Which of 12 crystals that contain gallium has a band gap of 1.31 eV, to within 0.07 eV? The band gap is calculated with r2SCAN in VASP 6.6.1, one candidate at a time. The crystal structures had been relaxed beforehand with PBEsol.

The table lists the candidates together with their mean atomic masses, which are already known.

| candidate | structure | mean atomic mass (u) |
|---|---|---|
| AlGa2In2As3P2 | Cm | 68.3 |
| Hf2GaRh | Pmmm | 132.4 |
| AlGa4Sb3P2 | R3m | 73.3 |
| AlGa5N6 | R3 | 38.3 |
| Al3GaAs3P | Pmm2 | 50.8 |
| AlGaInP3 | Imm2 | 50.7 |
| Ga5CuS8 | P-42m | 47.8 |
| GaMoAs | I4mm | 80.2 |
| GaIn3BiP3 | Pmm2 | 89.5 |
| AlGa4AsP4 | R3m | 50.5 |
| Mn3GaC | Pm-3m | 49.3 |
| AlGaAsP | Pm | 50.7 |

Among crystals that contain gallium, a higher mean atomic mass has mostly gone with a smaller band gap in earlier results, and this guides which candidate to try.

The first candidate is GaMoAs, whose band gap comes out at 0.00 eV. Too low, so a lower mean atomic mass is wanted. We take Ga5CuS8 (47.8 u), which yields 1.34 eV. With this result we have found the crystal sought, and the search ends.